**Target band gap search in crystals that contain magnesium**

Among 12 crystals that contain magnesium, we look for a band gap of 1.14 eV, to within 0.05 eV, running PBEsol in VASP for one candidate after another.

From earlier calculations, each candidate has a known formation energy:

```
candidate   structure  formation energy (eV/atom)
MgCd2Te3           Pm                       -0.52
Mg2Zn3Se4S        R3m                       -0.91
MgAg2            Cmcm                       -0.19
Mg4Te3S         Pm-3m                       -0.90
Mg2Zn3O5        I-4m2                       -1.96
Mg2HgTe3        I-4m2                       -0.59
Mg3Ag2S4        P-43m                       -0.88
Mg4ZnSnO6        P2/m                       -2.15
MgCd2Pb      P6_3/mmc                        0.13
MgZrHf2          Pmm2                        0.08
MgCd2HgTe4         Cm                       -0.42
MgCdGe2As4        I-4                       -0.14
```

The choice is guided by earlier results for crystals that contain magnesium: where the formation energy is higher, the band gap is mostly smaller.

For MgAg2, the first candidate, the band gap is 0.00 eV. Below target, so the search moves to a lower formation energy: Mg2Zn3O5 at -1.96 eV/atom gives 1.33 eV. That is too high, so a crystal with a higher formation energy is next: Mg2Zn3Se4S, whose formation energy is -0.91 eV/atom. It gives 1.60 eV. Contrary to the rule of thumb, Mg2Zn3Se4S takes the result away from the target, showing that formation energy is not the whole story. Searching continues. With the value too high, MgCd2HgTe4 is tried next for its higher formation energy of -0.42 eV/atom. Result: 0.64 eV. Linear estimate: a formation energy near -0.68 eV/atom. The closest remaining candidate is Mg2HgTe3 at -0.59 eV/atom, which yields 1.02 eV. With the value too low, Mg3Ag2S4 is tried next for its lower formation energy of -0.88 eV/atom. Result: 1.09 eV. That matches the target of 1.14 eV, so this is the crystal the search was looking for. Total: six runs.